At what biaxial strain in the (0001) plane does the density of Ti (hcp) come to 4.69 g/cm³, within 0.01 g/cm³? To answer this, we ran calculations with PBEsol in VASP 6.6.1 at a sequence of settings. The calculations could only be carried out at 0, +0.8, +1.6 and +2.4 %, so the answer has to be read from these settings.

At 0 %, the first calculation returned 4.78 g/cm³.

Since stretching a crystal usually lowers its density, and the value found so far was too high, the search shifted to +1.6 %, where the result was 4.69 g/cm³.

Since this is within the tolerance, the search was complete.